At which strain along [001] under uniaxial stress does Zn2Ni2SbAs (P4mm) have a mean nearest-neighbour distance of 2.588 Å, to within 0.001 Å? We address this with optB88-vdW calculations in SIESTA. Runs were possible only at the settings -1.5, -1, -0.5 and 0 %.

A first calculation at -1 % returns 2.579 Å. The result so far is too low. It is known that stretching a crystal usually moves its atoms apart. The next run therefore uses -0.5 %. It gives 2.584 Å.

Fitting a straight line to the last two runs points to about -0.10 %. We take 0 % as the nearest option. The result is 2.587 Å. This value meets the target of 2.588 Å within the tolerance. The search is complete.